## Finding the biaxial strain in the (0001) plane at which Sb2Te (P-3m1) reaches a chosen strain normal to the plane

In this example we ask at which biaxial strain in the (0001) plane the strain normal to the plane of Sb2Te (P-3m1) reaches −1.07 %, within 0.10 %. We answer the question with calculations using PBE+D3(BJ) in VASP. Only the settings -1, -0.5, +0.5 and +1 % are available for the calculations.

To begin with, we try +0.5 %, and the result is −0.54 %. The value so far is too high. We know that a crystal that is stretched in a plane usually gets thinner across it, so the next setting to try is +1 %. It gives −1.07 %. The value agrees with the target of −1.07 % within the tolerance, which concludes the search after two runs.